Screening of crystals of space group I4/mcm by maximum zone-centre phonon frequency without LO shift

Among 8 crystals of space group I4/mcm, the aim is to find one whose maximum zone-centre phonon frequency without LO shift equals 799.93 cm⁻¹ to within 40.00 cm⁻¹. Candidates are calculated one after another with PBEsol in CP2K. The table below lists each candidate together with its mean atomic mass, which is known beforehand.

| candidate | mean atomic mass (u) |
|---|---|
| KHBr2 | 50 |
| TlAgI2 | 142 |
| AlInO3 | 38 |
| BaZrO3 | 55 |
| SrPbO3 | 69 |
| KPb2Br5 | 107 |
| KHCl2 | 28 |
| Li2Au | 70 |

Within crystals of space group I4/mcm, earlier results link a higher mean atomic mass to a smaller value of maximum zone-centre phonon frequency without LO shift in most cases. The candidates are chosen accordingly. For SrPbO3, the first candidate, the calculation gives 601.29 cm⁻¹. Too low a value calls for a lower mean atomic mass, so KHBr2 (50 u) follows. It gives 1104.67 cm⁻¹. The last two results, joined by a straight line, point to a mean atomic mass of about 62 u. BaZrO3, with 55 u, is the closest remaining candidate and gives 790.90 cm⁻¹. This crystal fulfils the condition, which concludes the search.